### Identifying a crystal with the target band gap among crystals of space group Imm2 that contain phosphorus

Among 13 crystals of space group Imm2 that contain phosphorus, we look for one with a band gap of 1.359 eV within 0.090 eV, calculating candidates one at a time with LAK in VASP. The calculations use structures previously relaxed with PBEsol. The mean atomic mass of each candidate is already known:

| candidate | mean atomic mass (u) |
|---|---|
| TaNbAsP | 94.94 |
| Al3AsP2 | 36.30 |
| Al7As2P3N2 | 32.83 |
| AlIn2SbP2 | 73.39 |
| Al3Sb2P | 59.24 |
| Ga2In3As3P2 | 77.06 |
| AlIn2Sb2P | 88.52 |
| In5As3P2 | 86.08 |
| Al3As2P | 43.63 |
| Ga3In2As3P2 | 72.55 |
| Nb2AsP | 72.93 |
| Ga2InSb2P | 88.13 |
| Ga2InAsP2 | 65.19 |

Since earlier results for crystals of space group Imm2 that contain phosphorus show that a higher mean atomic mass mostly goes with a smaller band gap, the choice follows this trend.

For the first candidate, TaNbAsP, the band gap is 0.000 eV.

A lower mean atomic mass should raise the result, so Al3Sb2P (59.24 u) is calculated next, giving 1.381 eV.

The search therefore ends here, with this crystal as the one sought.